### Finding the isotropic strain that gives Mg2Ge (antifluorite) the right shortest interatomic distance

The question is which isotropic strain gives Mg2Ge (antifluorite) a shortest interatomic distance of 2.711 Å, within a tolerance of 0.006 Å. Each step is a calculation with PBE, carried out in the unnamed plane-wave code. Because runs can only be performed at -3, -2.5, -1, 0, +1.5, +2.5 and +3 %, the question comes down to choosing among these settings.

The first run, at +3 %, gives 2.864 Å. It is known that stretching the lattice lengthens the bonds. Since the value found so far is too high, the search shifts accordingly to +2.5 %, where the result is 2.850 Å. A straight line through the last two runs reaches the target at about -2.46 %. The nearest available setting is -2.5 %, which gives 2.711 Å. That falls inside the tolerance, which brings the search to a close.